The question is which of 13 crystals that contain niobium has a volume per atom of 18.2 Å³, within 0.3 Å³. It is answered by calculating the volume per atom of the candidates one by one, with LAK in VASP.

The mean atomic mass of each candidate is already known and is listed in the following table.

```
candidate    structure  mean atomic mass (u)
Nb3Al            Pm-3n                  76.4
NbN             I4_1md                  53.5
TaNb              Cmmm                 136.9
Nb2C             P-31m                  65.9
NbCo2Ag        Heusler                  79.7
Nb2Mo2Si7Ge       P4mm                  53.9
TiTaNbN3          P3m1                  60.6
KNb2BiO6         I-42m                  53.0
TiNbCr2N2         P4mm                  45.5
NbW               Cmmm                 138.4
ZrHf2NbO8        P-42m                  55.8
NbAs            I4_1md                  83.9
Cs2TaNbO6        Fm-3m                  63.6
```

The choice of candidates can be guided by earlier results for crystals that contain niobium. In those, the volume per atom was mostly larger when the mean atomic mass was higher.

The search is started with Nb2C. Its volume per atom comes out as 14.4 Å³. A higher mean atomic mass should bring the value up, so NbAs is chosen, with 83.9 u. Its result is 18.3 Å³. The target of 18.2 Å³ is met by NbAs, for which 18.3 Å³ is obtained. In total, two runs were needed.